**Tuning the density of HfTi2CN2 (P3m1) through the biaxial strain in the (11-20) plane**

The aim of this part of the work was to locate the biaxial strain in the (11-20) plane for which the density of HfTi2CN2 (P3m1) equals 8.84 g/cm³ within a tolerance of 0.03 g/cm³. The calculations were carried out with PBEsol in VASP. Since runs are possible only at -4.5, -3, -1.5 and 0 %, the answer is restricted to these values.

The first calculation, at 0 %, gives 8.48 g/cm³.
It is known that stretching a crystal usually lowers its density. As the current result was too low, this pointed to −3 % as the next setting, and the run there gave 8.84 g/cm³.
The result is thus within the tolerance, and the search concluded after two runs in total.